This search runs through 15 films that contain zinc one by one. It stops at a surface energy of 0.57 J/m², within 0.04 J/m². All calculations use HSE06 in the unnamed code. Earlier calculations supply the mean nearest-neighbour distance for each candidate. The table below gives them.

```
candidate	crystal structure	film	mean nearest-neighbour distance (Å)
ZnMoO4(001)	P2/c	9.7 Å	1.7843
ZnCd4Te4Se(100)	I-4m2	9.0 Å	2.6925
TiZnO3(10-11)	R-3	12.5 Å	1.8648
TaZn2N3(100)	Cmc2_1	14.6 Å	1.9409
Y2ZnNiO6(11-20)	R-3	10.9 Å	1.9321
LaZnPO(101)	P4/nmm	3.6 Å	2.2858
MgZn2N2(10-11)	P-3m1	12.8 Å	2.0639
ZnP2(100)	Pna2_1	13.8 Å	2.2338
ZnHgSe2(100)	Pna2_1	7.2 Å	2.4523
HgZnTe2(110)	I-42d	11.1 Å	2.6706
Mg2Zn2HgSe5(100)	I-4m2	6.2 Å	2.4874
Zn3Hg2Se5(100)	Imm2	6.2 Å	2.4653
ZnSe(11-20)	R3m	4.0 Å	2.3805
MgZnTe2(110)	I-42d	20.0 Å	2.6763
Ba3ZnN2O(110)	P4/mmm	11.5 Å	2.2555
```

Earlier results for films that contain zinc show a trend. Those with a larger mean nearest-neighbour distance mostly have a lower surface energy. This guides the choice. The opening candidate, Zn3Hg2Se5(100), yields 0.29 J/m². The result falls short of the target. So the search moves to a smaller mean nearest-neighbour distance, picking ZnP2(100) (2.2338 Å). The result is 0.53 J/m². The result matches 0.57 J/m². This crystal is the answer.